**Selecting one of the point defects in crystals that contain carbon by its change in volume per atom**

A crystal with a change in volume per atom of -0.84 %, within 0.10 %, is sought among 10 point defects in crystals that contain carbon. One candidate at a time is calculated with PBE in GPAW. For each candidate, the distance to the site's neighbours has been calculated before. These values are summarised in the table that follows.

```
candidate    crystal structure                                                              defect  mean distance to neighbours (Å)
Si5SnC6                   P3m1                                                             16.7% N                             2.08
Si3Ge4Sn3C2               Pmm2                                                              25% As                             2.57
SiSn2C                    P3m1                                                               25% N                             2.34
SiSnC2                    P3m1                                                               25% B                             2.00
Ga2CS                     P3m1  Zn-doped, +2% biaxial strain in the (0001) plane, cell of 36 atoms                             2.14
NaLiC2                    Imm2                                          Mg-doped, cell of 32 atoms                             2.23
Si5GeSnC5                 P3m1                                          Ga-doped, cell of 48 atoms                             2.07
TiSiC2                  P6_3mc                                                              25% Bi                             2.47
SiPbC2                     R3m  Bi-doped, −1% biaxial strain in the (0001) plane, cell of 28 atoms                             2.26
TiNbAlC                  P-6m2                                                               25% N                             2.14
```

Among point defects in crystals that contain carbon, a larger distance to the site's neighbours mostly goes with a larger change in volume per atom. This is known from earlier results. We use it to choose the next candidate.

For Bi-doped SiPbC2, the first candidate, the change in volume per atom is 1.10 %. The result is above the target. A smaller distance to the site's neighbours is chosen next: Zn-doped Ga2CS, with 2.14 Å, which gives 0.16 %. The last two results, joined by a straight line, point to a distance to the site's neighbours of about 2.01 Å. SiSnC2 with 25% B is nearest among those left (2.00 Å) and gives -2.04 %. A straight line through the last two results puts the target at a distance to the site's neighbours of about 2.08 Å. Of the remaining candidates, Si5SnC6 with 16.7% N comes nearest, with 2.08 Å. It gives -0.77 %. This value is within the tolerance. The search ends with this crystal, after four runs.